Which of 11 crystals that contain chlorine has a band gap of 1.07 eV, within 0.20 eV? The band gap is calculated with r2SCAN in GPAW, one candidate at a time. Earlier calculations supply the formation energy for all candidates, which are listed here.

| candidate | structure | formation energy (eV/atom) |
|---|---|---|
| Au5Cl4F | I4/mmm | -0.0733 |
| CsAgCl2 | P-3m1 | -1.3501 |
| K3ScCl6 | Fm-3m | -2.3113 |
| Cs3Mg3Br5Cl4 | P-1 | -2.1282 |
| Cs2InTlCl6 | P4/mmm | -1.6459 |
| CaHClO | P6_3mc | -2.3393 |
| Cs2InAgCl2F4 | I4/mmm | -2.2668 |
| Cs2GeCl6 | Fm-3m | -1.6642 |
| HfCl2 | fluorite | -0.9829 |
| HfTiCl6 | Fm-3m | -1.8710 |
| In5PS4Cl2 | Amm2 | -0.5488 |

Earlier results for crystals that contain chlorine link formation energy and band gap: where the formation energy is higher, the band gap is mostly smaller. This rule guides the search.

1. Cs3Mg3Br5Cl4 comes first. Its band gap is 4.96 eV.
2. That lies above the target. Choosing a higher formation energy leads to In5PS4Cl2, at -0.5488 eV/atom, which gives 1.15 eV.

This crystal meets the target within the tolerance, which ends the search.